Crystals of three elements: search for a given bulk modulus

The question was which of 9 crystals of three elements has a bulk modulus of 167.27 GPa, within 7.00 GPa. We calculated the bulk modulus for one candidate at a time with PBEsol in VASP 6.6.1. Earlier calculations had given the volume per atom for every candidate, as shown in the following table.

| candidate | structure | volume per atom (Å³) |
|---|---|---|
| TiPtGe | half-Heusler | 17.28 |
| LiBiCl6 | R-3 | 24.54 |
| YCdPt | I4mm | 20.41 |
| CaSi2O5 | C2/c | 10.09 |
| Al3NiN | Pm-3m | 11.71 |
| HfSnO4 | Pmn2_1 | 12.29 |
| InNiSb | half-Heusler | 19.75 |
| MgHg3Te4 | P-43m | 34.33 |
| KTaO3 | cubic perovskite | 12.71 |

Earlier results had shown that, for crystals of three elements, the volume per atom and bulk modulus mostly move in opposite directions, a larger volume per atom going with a lower bulk modulus. This informed the choice.

The search began with Al3NiN. Its bulk modulus was 153.85 GPa. Since the result was too low, we chose CaSi2O5, with a smaller volume per atom (10.09 Å³). Its result was 170.77 GPa. That matched the target of 167.27 GPa, and no further crystals were checked.